For Al4Ni3Pt (Cmmm), we search for the thickness of a film with (100) faces that brings the mean nearest-neighbour distance to 2.4467 Å within 0.0020 Å. Each run is a MACE-MPA-0 calculation in MACE. Keep in mind that calculations can be run only at 5.8, 8.7, 11.6 and 14.6 Å, so the answer has to be one of these settings.

The search begins at 11.6 Å, with a result of 2.4877 Å.

The value is above the target. With only one point we cannot tell the direction, so we try 5.8 Å next and get 2.4480 Å. That is close enough to the target of 2.4467 Å, and the search stops after two runs.